We have 10 crystals that contain vanadium, and we want to find one with a formation energy of -0.690 eV/atom, within 0.100 eV/atom. The formation energy is calculated with PBE in VASP, one candidate at a time. Earlier calculations give us the volume per atom of every candidate. These values are collected in the following table.

```
candidate,volume per atom (Å³)
VAl2Sn3 (C222_1),22.03
VMnP (P4/nmm),12.11
Er2V2Cr2Ga5 (Ibam),16.51
ZrV6Si2Ge4 (P6/mmm),14.86
Dy2VSe5 (Pbam),22.52
VZnAl4 (P6_322),15.51
Ba2VSiO6 (P4/mmm),11.80
NaYVO4 (I4mm),11.79
Ta2VRu3B3 (Pmma),11.84
V2S5 (I4/mmm),29.27
```

Earlier results for crystals that contain vanadium show that those with a larger volume per atom mostly have a higher formation energy as well. We can use this to guide our choice among the candidates.

We start with VZnAl4, whose formation energy comes out as -0.052 eV/atom. Since the value exceeds the target, the next candidate should have a smaller volume per atom. The calculation for NaYVO4, whose volume per atom is 11.79 Å³, gives -2.625 eV/atom. Joining the last two results with a straight line points to a volume per atom near 14.59 Å³. We choose ZrV6Si2Ge4, whose volume per atom of 14.86 Å³ is closest, and get -0.468 eV/atom. The result is above the target. Moving to a smaller volume per atom leads to VMnP, whose volume per atom is 12.11 Å³. The calculation gives -0.712 eV/atom. Because this result is within the tolerance, this crystal is the one we were looking for.